Finding a crystal with a wanted shear modulus among crystals of space group P3m1

Goal of this workflow: among 8 crystals of space group P3m1, find one whose shear modulus is within 6 GPa of 33 GPa. The candidates are calculated one at a time in VASP at the PBEsol level.

Each candidate's mean nearest-neighbour distance is known from previous calculations and is listed below.

```
candidate  mean nearest-neighbour distance (Å)
SiGe3Sn2                                2.5236
Ga4SbAs3                                2.4772
Si11Sn                                  2.3753
NbMo2CN2                                2.1684
HfTi2CN2                                2.1520
SiPbC2                                  2.0014
TiSi3C4                                 1.9012
CdSnPbSe3                               2.9156
```

Earlier results for crystals of space group P3m1 show that those with a larger mean nearest-neighbour distance mostly have a lower shear modulus. This guides which candidate to try next. First up is TiSi3C4. The calculation gives a shear modulus of 91 GPa. Above target. Going to a larger mean nearest-neighbour distance, we calculate NbMo2CN2 (2.1684 Å) and get 215 GPa. The result for NbMo2CN2 moved away from the target, against the rule of thumb, so mean nearest-neighbour distance is clearly not the only thing that matters. We need to come down, so we try CdSnPbSe3, whose mean nearest-neighbour distance of 2.9156 Å is larger. The calculation gives 24 GPa. We need to go up, so we try SiGe3Sn2, whose mean nearest-neighbour distance of 2.5236 Å is smaller. The calculation gives 37 GPa. The result lies within the tolerance, which makes this crystal the answer.